The task was to find which of 14 crystals of four elements had an effective electron mass of 1.064 mₑ, within 0.030 mₑ. The effective electron mass was calculated with PW91 in GPAW for one candidate at a time. The calculations started from crystal structures that had been relaxed with PBE.

The band gap of each candidate was already known from earlier calculations and is listed below.

| candidate | structure | band gap (eV) |
|---|---|---|
| ZrTiSn2O6 | P4mm | 1.6 |
| NaHf2BiO6 | P4mm | 2.8 |
| Li2TaAsO6 | R3 | 2.7 |
| Li16Nb2N8O | R-3 | 3.5 |
| ScAl2GaN4 | Cm | 3.0 |
| Al4Sb2AsP | P1 | 0.8 |
| Li2TaSbO6 | R3 | 3.0 |
| LiAg3Br2Cl2 | P4mm | 0.8 |
| Y2ScInN4 | I-4m2 | 0.9 |
| AlInB2N4 | P3m1 | 0.6 |
| ZnGaInTe4 | I-4 | 0.9 |
| Sc5AlIn2N8 | P3m1 | 1.5 |
| Li16Sb2N8O | R-3 | 2.4 |
| Sc2GaInS6 | P-3m1 | 0.4 |

We used a trend seen in earlier results for crystals of four elements: a larger band gap mostly went with a larger effective electron mass.

1. The first candidate was ZnGaInTe4, whose effective electron mass came out at 0.092 mₑ.
2. Since the value was too low, the next candidate had a larger band gap. This was Li16Nb2N8O, with a band gap of 3.5 eV, and it gave 1.054 mₑ.

This was the crystal we had been looking for, and the search ended there.